### Which of the crystals of space group I4/mmm has the required mean nearest-neighbour distance

Target: a mean nearest-neighbour distance of 2.78 Å, within 0.02 Å, among 10 crystals of space group I4/mmm. Candidates were calculated one by one with PET-OMat-S in UPET 0.3.1. The mean atomic mass is already known for each candidate:

| candidate | mean atomic mass (u) |
|---|---|
| YRh2Ge2 | 88.00 |
| LaMn4Zn8 | 67.82 |
| ZrNb2 | 92.35 |
| Sr2FeO4 | 42.15 |
| YPd2Si2 | 71.58 |
| Ir3Ru2Si10 | 70.64 |
| Sn3Te2S | 107.23 |
| TaSi2 | 79.04 |
| Mg4CBr4 | 47.65 |
| DyCo2Si2 | 67.31 |

Among earlier results for crystals of space group I4/mmm, those with a higher mean atomic mass mostly have a larger mean nearest-neighbour distance, which guides the choice here.

1. The search starts with Sr2FeO4, giving 2.11 Å.
2. That is too low, so next is a crystal with a higher mean atomic mass: ZrNb2, at 92.35 u. It gives 2.87 Å.
3. Linearly, the target should lie at a mean atomic mass of about 86.41 u. The nearest remaining crystal is YRh2Ge2 (88.00 u), which gives 2.61 Å.

The search ends without a match. Judging by the results so far and the rule that guided the search, the crystal sought should have a mean atomic mass between 88.00 u and 92.35 u, but none of the untried candidates falls within that range. The closest result was that of ZrNb2, at 2.87 Å.